**Target maximum atomic spin moment for Cr2AsP (P-6m2): scan of pressure**

At which pressure does the maximum atomic spin moment of Cr2AsP (P-6m2) reach 2.02 μB within 0.01 μB? Determined by calculations with PBEsol in Quantum ESPRESSO. Geometries come from a relaxation with PBE. Runs are possible only at 0, 1.5, 3, 4.5 and 6 GPa.

First run at 0 GPa gives 2.08 μB. The first run used the extreme setting, and its value was too high, so only settings on one side remain. Next is 1.5 GPa, giving 2.01 μB. The search is complete after two runs, as this result lies within tolerance. Exactly 2.02 μB lies at about 1.29 GPa, interpolated between runs.